**Elastic constant C44 as a selection criterion for crystals of space group I-4m2**

A crystal is sought among 14 crystals of space group I-4m2 whose elastic constant C44 lies within 3.0 GPa of 44.9 GPa. The candidates are calculated in turn with SevenNet-0, run in SevenNet 0.13.0.

The table below gives the volume per atom of every candidate, taken from earlier calculations.

| candidate | volume per atom (Å³) |
|---|---|
| Ti2SiGeO8 | 10.42 |
| ZrVRuSi2 | 15.33 |
| Ga5SbP4 | 22.21 |
| GaIn4Sb3As2 | 32.32 |
| CaMnIrP2 | 15.39 |
| In2BAs2P | 22.08 |
| Zr2SiGeO8 | 11.78 |
| BaNbMnP2 | 20.58 |
| Ga5AsP4 | 21.34 |
| MgZn4O5 | 12.40 |
| HfTiCN | 11.12 |
| Hf2SiGeO8 | 11.43 |
| TiTaO4 | 12.62 |
| Al2CuPSe2 | 21.68 |

For crystals of space group I-4m2, earlier results suggest that a larger volume per atom usually comes with a lower elastic constant C44, so the choice follows that trend.

The calculation for BaNbMnP2, the first candidate, gives an elastic constant C44 of 27.9 GPa. A candidate with a smaller volume per atom should bring the value up. The next one is ZrVRuSi2, whose volume per atom is 15.33 Å³, and it gives 52.4 GPa. The last two points, taken on a straight line, give about 16.94 Å³ as the volume per atom for the target. The nearest remaining crystal is CaMnIrP2, at 15.39 Å³, and it yields 45.0 GPa. Since this value is within the tolerance of the target, the crystal is the one sought, found after three runs.